## The band gap of crystals that contain aluminium: a targeted search

Which of 10 crystals that contain aluminium has a band gap of 0.91 eV, within 0.06 eV? The band gap was calculated for one candidate at a time with LDA in GPAW 26.7.0 with local orbitals. All calculations start from structures relaxed with r2SCAN.

The known mean atomic masses of the candidates are as follows.

| candidate | mean atomic mass (u) |
|---|---|
| Al2TeS (P4/mmm) | 53.4 |
| CaAlSbS (R3m) | 55.2 |
| Al2GaIn5Te8 (C2) | 107.4 |
| AlSb (wurtzite) | 74.4 |
| Sc3Al2GaN6 (Amm2) | 28.5 |
| AlIn3Te4 (Cmcm) | 110.2 |
| MgAl2AgAu2 (P-3m1) | 96.7 |
| AlGa2In5Te8 (C2) | 110.1 |
| GaAlP2 (I-42d) | 39.7 |
| Al2Au (antifluorite) | 83.6 |

Earlier results for crystals that contain aluminium show that those with a higher mean atomic mass mostly have a smaller band gap. This tendency guides the choice of the next candidate.

The first candidate is CaAlSbS, whose band gap comes out as 1.35 eV. The value lies above the target. AlSb, whose mean atomic mass is higher at 74.4 u, is therefore calculated next and gives 0.95 eV. The result falls within the tolerance, so this crystal is the one that was looked for, and the search ends after two runs.